Finding a crystal with a given formation energy among crystals that contain manganese

We look for a crystal with a formation energy of -1.0782 eV/atom, within 0.0900 eV/atom, among 14 crystals that contain manganese. Each candidate is calculated separately with PBEsol, using the unnamed code. Previous calculations supply the mean nearest-neighbour distance of all candidates, as shown in the table below.

<table>
<tr><th>candidate</th><th>mean nearest-neighbour distance (Å)</th></tr>
<tr><td>TiMnCo4Pb2 (P4/nmm)</td><td>2.6114</td></tr>
<tr><td>LiMnSO (P3m1)</td><td>2.1159</td></tr>
<tr><td>Mn3O4 (Fd-3m)</td><td>1.9517</td></tr>
<tr><td>MnPd2As (Heusler)</td><td>2.6776</td></tr>
<tr><td>Y2MnCoO6 (P-6m2)</td><td>1.9553</td></tr>
<tr><td>MnCoSb4 (P2/m)</td><td>2.5358</td></tr>
<tr><td>Li6MnO4 (P6_3mc)</td><td>1.9039</td></tr>
<tr><td>MnCrAs2 (Pmc2_1)</td><td>2.3548</td></tr>
<tr><td>Mn2Ir7 (P-31m)</td><td>2.6092</td></tr>
<tr><td>Mn3Co2Ni7 (P2/m)</td><td>2.4470</td></tr>
<tr><td>Ti3Mn4Mo (Fmmm)</td><td>2.5367</td></tr>
<tr><td>ZrMn2 (P6_3/mmc)</td><td>2.5556</td></tr>
<tr><td>YMnGa (P4/nmm)</td><td>2.6631</td></tr>
<tr><td>TiMnO4 (Pmn2_1)</td><td>1.9054</td></tr>
</table>

Previous work on crystals that contain manganese indicates that a larger mean nearest-neighbour distance usually accompanies a higher formation energy. This relation helps decide which candidate to try next.

The first calculation, for Y2MnCoO6, yields a formation energy of -2.4506 eV/atom. As the result falls short of the target, we turn to a crystal with a larger mean nearest-neighbour distance, namely Mn3Co2Ni7 (2.4470 Å), which yields -0.0404 eV/atom. The value is above the target. The next candidate therefore has a smaller mean nearest-neighbour distance: LiMnSO, at 2.1159 Å, gives -1.2431 eV/atom. To raise the value toward the target, we move to a larger mean nearest-neighbour distance with MnCrAs2, whose mean nearest-neighbour distance is 2.3548 Å. Its result is -0.2610 eV/atom. In total the search used four runs. By the results obtained and the rule that steered the choice of candidates, the crystal being sought should have a mean nearest-neighbour distance somewhere between 2.1159 Å and 2.3548 Å. Since none of the remaining candidates lies in this range, the search ends without finding one. Among the results, LiMnSO came closest with -1.2431 eV/atom.